At which pressure does the Drude plasma energy of Al (fcc) reach 12.490 eV, within 0.006 eV? Calculations with LDA in Elk 10.4.9 answer this. All calculations start from structures that had been relaxed with PBEsol. Runs can only be done at 0, 4, 8 and 16 GPa. Nothing in between is available.

A first run at 0 GPa gives a value of 12.582 eV. With the first run at an extreme setting giving too high a value, there was only one way to go, and 8 GPa was run next, giving 12.489 eV.

The run at 8 GPa gives 12.489 eV, which meets the target, after two runs in total. Linear interpolation between the runs places an exact 12.490 eV near 7.91 GPa.